Which strain along the line at right angles to a shortest lattice vector under uniaxial stress gives WS2 (single layer) an electron affinity of 3.97 eV, within 0.01 eV? We find out by calculation with PBE in CP2K. Runs are available only at 0, +0.5, +1 and +2 %.

At +0.5 %, the first run yields 3.94 eV.

This value is too low. One run does not show which way to go. So a second run is made at 0 %, and it gives 3.90 eV.

The last two runs define a straight line. That line hits the target at roughly +0.88 %. The run at +1 %, the nearest setting, gives 3.97 eV.

This meets the target within the tolerance. The search took three runs.